The question addressed here is which biaxial strain in the (111) plane gives RbAlO2 (Fd-3m) a band gap of 4.90 eV, to within 0.01 eV. Runs are carried out with HSE06@PBE in GPAW. Structural relaxation was carried out separately, with PBEsol, before the present calculations were run. Runs may be carried out at -1.6, -0.8, 0, +0.8 and +1.6 %, and at no other settings.

Run one is made at 0 % and gives 5.05 eV.
Too high so far. A second run, needed to establish the direction, is made at +0.8 % and returns 4.97 eV.
A straight line through the last two runs reaches the target at about +1.50 %. The nearest available setting is +1.6 %, which gives 4.89 eV.
This is within tolerance of the target, so the search ends here.